Target: a mean nearest-neighbour distance of 1.929 Å (tolerance 0.001 Å) for ZrHf2TiO8 (Pmm2), adjusted through the biaxial strain in the (001) plane. Method: PBEsol, CP2K 2026.2. Within this data set, the setting takes the values -2, -1, 0, +1 and +2 % only.

A first run was made at 0 %. It gives 1.922 Å.

Because stretching a crystal usually moves its atoms apart and the present value is too low, setting +1 % was taken next. It gave 1.925 Å.

From a straight line through the previous two runs, the target is expected at about +2.3 %. The next run was therefore made at +2 % and gives 1.929 Å.

This meets the target within the tolerance, so the search terminates.